# Search over biaxial strain in the (0001) plane for a target volume per atom of Ru9Mo (P-6m2)

Calculations with PET-OMat-S in UPET 0.3.1 were used to find at which biaxial strain in the (0001) plane the volume per atom of Ru9Mo (P-6m2) came to 13.67 Å³, within 0.02 Å³. The calculations could be set up only at the following settings: -1.5, -1, -0.5 and 0 %.

At 0 %, the first result was 13.96 Å³. The last value was too high. The next setting, -1 %, was taken from the side indicated by the fact that stretching a crystal usually gives it more volume, and the run gave 13.76 Å³. The straight line through the two latest points met the target at about -1.45 %. At -1.5 %, the nearest available setting, the result was 13.66 Å³. Since this lay within the tolerance, the search was complete.